Among 11 crystals that contain selenium, we search for one whose minimum direct gap equals 0.5 eV to within 0.1 eV. Each candidate is calculated in turn with vdW-DF-C09 in SIESTA.

For each candidate, the table below lists the formation energy obtained in earlier calculations.

```
candidate	formation energy (eV/atom)
LiSbSeO (R3m)	-1.037
GaAgSe2 (I-42d)	-0.387
CsKZnSe2 (P-4m2)	-0.670
Cd3TeSe2 (I-4m2)	-0.436
CsLaSe2 (R-3m)	-1.958
Zn3TeSe2 (I-4m2)	-0.473
Ga2Cu2SeS3 (C2)	-0.654
In4Te2SeS (P3m1)	-0.403
NaGaSe2 (R-3m)	-0.815
CdSe (zinc blende)	-0.529
BaNa2SiSe4 (I-42m)	-1.264
```

Earlier results give a useful pointer here: among crystals that contain selenium, those with a higher formation energy tend, in most cases, to have a smaller minimum direct gap.

A first calculation on Zn3TeSe2 yields 1.0 eV. As the value is too high, the next candidate should have a higher formation energy. For GaAgSe2, with −0.387 eV/atom, the calculation gives 0.3 eV. This is too low, so a crystal with a lower formation energy is chosen next: Cd3TeSe2, with a formation energy of −0.436 eV/atom. It gives 0.5 eV. The search thus ends with this crystal, which matches the target of 0.5 eV within the tolerance. In total it took three runs.